At which biaxial strain in the (001) plane does the mean nearest-neighbour distance of GeFe2O4 (spinel) come to 1.8882 Å, within 0.0010 Å? This is determined from CHGNet 0.3.0 calculations carried out in the chgnet package. The available runs are restricted to 0, +1.2, +2.4 and +3.6 %, and no intermediate settings can be computed.

Starting at 0 %, the calculation returns 1.9043 Å. The search began at an extreme of the available settings. The value obtained there was too high, which leaves only settings on one side. Of these, +1.2 % is taken next and gives 1.8940 Å. A straight line through the last two runs reaches the target at about +1.9 %. The nearest available setting, +2.4 %, gives 1.8876 Å. The result is within the tolerance, so the search is complete after three runs.